One candidate at a time, calculations with revPBE+D3(BJ) in SIESTA determine the volume per atom until one of 10 crystals that contain selenium gives 25.455 Å³ within 0.300 Å³.

Below, the table shows the mean atomic mass of each candidate, available beforehand.

| candidate | structure | mean atomic mass (u) |
|---|---|---|
| CdHg4Te4Se | R3m | 150 |
| Cd5HgSe3S3 | Pm | 91 |
| CdSe | zinc blende | 96 |
| MgCd2Te2Se | P3m1 | 97 |
| SrMgTeSe | R3m | 80 |
| Cd5HgTe2SeS3 | Pm | 99 |
| MgHg4Te4Se | R3m | 142 |
| Al8Te2Se3S3 | P3m1 | 50 |
| Cd5HgTeSe2S3 | Pm | 95 |
| ZnHg4Te4Se | R3m | 146 |

In earlier results for crystals that contain selenium, the volume per atom is mostly larger when the mean atomic mass is higher. The candidates are chosen with this in mind.

The first candidate is CdHg4Te4Se. Its volume per atom is 33.693 Å³. The result exceeds the target. The search moves to a lower mean atomic mass and takes SrMgTeSe (80 u), which gives 27.466 Å³. A straight line through the last two results reaches the target at a mean atomic mass near 57 u. Nearest among those left is Al8Te2Se3S3 (50 u), with a result of 23.909 Å³. The search ends without a match. The results so far and the rule that guides the search place the wanted crystal at a mean atomic mass between 50 u and 80 u, but no untried candidate falls in that range. The closest result belongs to Al8Te2Se3S3, at 23.909 Å³.